What biaxial strain in the (0001) plane gives GaB5PN5 (P3m1) the strain normal to the plane we want?

At which biaxial strain in the (0001) plane does the strain normal to the plane of GaB5PN5 (P3m1) reach 0.252 %, give or take 0.060 %? Calculations with PBE in VASP 6.6.1 can answer that. The possible settings are -2.4, -1.2, +1.2 and +2.4 %. Runs at other values are not an option.

At +2.4 %, the first calculation comes out at -0.504 %. Physics gives a clear hint here, since a crystal that is stretched in a plane usually gets thinner across it. As the value so far is too low, the next step is -1.2 %, which yields 0.293 %. This is close enough to the target of 0.252 %, and the search stops.